### The strain along [100] under uniaxial stress at which Mg2Zn2Si4P3N5 (P1) attains a specified uniaxial stress

At which strain along [100] under uniaxial stress does the uniaxial stress of Mg2Zn2Si4P3N5 (P1) reach −2.62 GPa, within 0.50 GPa? This is determined here through PET-OMat-S calculations in UPET. Only the settings -2, -1, +1 and +2 % are accessible to the calculations.

A first calculation is made at +2 %, with the result 4.91 GPa.

At this stage the result is too high. It is known that more stretching needs more tensile stress. The search therefore moves to −1 %, where the value is −2.41 GPa. This lies within the tolerance, and the search ends here.